The aim is to identify, among 9 crystals that contain aluminium, a crystal with an elastic constant C33 within 10 GPa of 315 GPa. The elastic constant C33 is obtained with PBE in CP2K for a single candidate at a time. The table below gives, for each candidate, the formation energy obtained in earlier calculations.

| candidate | formation energy (eV/atom) |
|---|---|
| ScAlO3 (R32) | -3.183 |
| Al4AsP3 (P-4m2) | -0.617 |
| Al2AsP (P-4m2) | -0.551 |
| AlAsO4 (I-4) | -1.854 |
| Al3SbAs2 (I-4m2) | -0.369 |
| Al2InBi3 (P3m1) | 0.037 |
| Al3AsP2 (I-4m2) | -0.597 |
| Al2CuRh (P4/mmm) | -0.640 |
| Sc2AlN3 (P-3m1) | -1.695 |

For crystals that contain aluminium, previous results indicate that the elastic constant C33 is mostly lower where the formation energy is higher. The choice of the next candidate is based on this trend. The first calculation concerns Al3AsP2, and the result is 118 GPa. This is too low, so a crystal with a lower formation energy is taken next: AlAsO4, whose formation energy is -1.854 eV/atom. It gives 49 GPa. Against the expected tendency, AlAsO4 lies further from the target. Evidently the formation energy does not determine the result alone. The search proceeds. A lower formation energy is called for, as the last value was too low. For ScAlO3, with a formation energy of -3.183 eV/atom, the calculation gives 312 GPa. This value agrees with the target of 315 GPa within the tolerance, so this crystal is the one sought.